Finding a target density of states near the Fermi level among crystals that contain tellurium

The task: find, among 9 crystals that contain tellurium, a crystal whose density of states near the Fermi level is 0.63 states/eV per atom, within 0.02 states/eV per atom. Each candidate gets its own PBE calculation in FLEUR MaX-R8.1. The structures come from an earlier relaxation with LDA.

We already know the mean atomic mass of every candidate, as the table shows.

```
candidate  structure  mean atomic mass (u)
SmTe       NiAs type                   139
Cd5Te3Se2       R-3m                   110
SrNbTeO2      P4/mmm                    68
Zn2TeSe         R-3m                    84
Zn3TeC          Pmmm                    67
Hg3TeS2       I4/mmm                   132
Sb4Te3S3        Immm                    97
InBiTeO2        I4mm                    97
HgCdTe2       P4/mmm                   142
```

Among crystals that contain tellurium, a higher mean atomic mass mostly goes with a higher density of states near the Fermi level, according to earlier results. This guides our next pick.

Our first choice, Cd5Te3Se2, yields 0.30 states/eV per atom.

That is too low, so we turn to a crystal with a higher mean atomic mass: Hg3TeS2, with 132 u. It gives 0.39 states/eV per atom.

The result falls short, so we pick SmTe, whose mean atomic mass is higher at 139 u. We obtain 3.62 states/eV per atom.

The three runs do not produce a match. We expect the wanted crystal to have a mean atomic mass between 132 u and 139 u, based on the results so far and the guiding rule, yet no untried candidate falls between these values. The closest result remains 0.39 states/eV per atom, for Hg3TeS2.